The search looks for the share of Cs replaced by Tl that brings the density of CsPbBr3 (Pnma) to 5.0 g/cm³ within 0.1 g/cm³, using PBE calculations in VASP. The available settings are 0, 25, 50, 75 and 100 %. Runs at other settings are not possible.

A first run at 75 % yields 5.5 g/cm³. The result lies above the target, and a single run gives no direction. The run at 50 % gives 5.3 g/cm³. Not far enough yet. The run at 25 %, further in the same direction, gives 5.0 g/cm³. The result lies within the tolerance of the target, and the search stops after three runs.